Solution sheet: biaxial strain in the (100) plane and the band gap of TiO2 (Pbca)

We look for the biaxial strain in the (100) plane that brings the band gap of TiO2 (Pbca) to 2.37 eV. A deviation of 0.01 eV is allowed. The method is PBE, in the unnamed code. We can run the calculation at -1.5, 0, +1.5 and +3 % only.

Start at -1.5 %. The result is 2.33 eV. The first run sat at an end of the range. Its value was too low. So only the settings on one side are left. We try +1.5 % next and get 2.46 eV.

Draw a straight line through the last two results. It meets the target near -0.6 %. So the next run is at 0 %, which gives 2.39 eV. No available setting hits 2.37 eV. It lies between the results for -1.5 % and 0 %, and both are outside the tolerance. The best is 0 %, with 2.39 eV. A straight line between the two results gives about -0.5 %.